The aim is to find the biaxial strain in its plane at which the band gap of Bi2Te2S (single layer) reaches 0.81 eV, within 0.02 eV. Calculations with PBE in Quantum ESPRESSO answer this. Calculations could be carried out at 0, +1, +2 and +4 % and at no other settings.

A first calculation at 0 % returns 0.95 eV. Since the first setting lies at one end of the range, a result that is too high leaves only one side open. The search moves to +1 %. This run gives 0.89 eV.

A straight line through the last two runs reaches the target at about +2.3 %. The nearest available setting is +2 %. It gives 0.81 eV. The result is within the tolerance. No further runs are needed.